We searched 10 films with (10-11) faces for an electron affinity of 1.889 eV within 0.100 eV, running r2SCAN in VASP on one candidate at a time.

Values of band gap for all candidates were already available from earlier calculations:

| candidate | crystal structure | film | band gap (eV) |
|---|---|---|---|
| BaCd2P2(10-11) | P-3m1 | 3.4 Å | 1.62 |
| MgAl2C2(10-11) | P-3m1 | 7.9 Å | 1.73 |
| GeSb2Te2Se2(10-11) | R-3m | 10.6 Å | 0.21 |
| La2O3(10-11) | P-3m1 | 8.9 Å | 1.64 |
| Rb2CO3(10-11) | P6_3/mcm | 6.1 Å | 2.99 |
| CaZn2P2(10-11) | P-3m1 | 6.1 Å | 1.22 |
| KSbO3(10-11) | R-3 | 13.6 Å | 3.17 |
| B(10-11) | R-3m | 4.0 Å | 0.18 |
| La2SO2(10-11) | P-3m1 | 12.4 Å | 3.25 |
| Ca2SF2(10-11) | P-3m1 | 9.0 Å | 1.47 |

The choice was guided by earlier results for films with (10-11) faces: a larger band gap mostly went with a smaller electron affinity. For the first candidate, GeSb2Te2Se2(10-11), the electron affinity came out as 4.394 eV. The result was above the target, so MgAl2C2(10-11) came next, at a larger band gap of 1.73 eV. It gave 1.910 eV. This was the crystal the search had been looking for, found after two runs.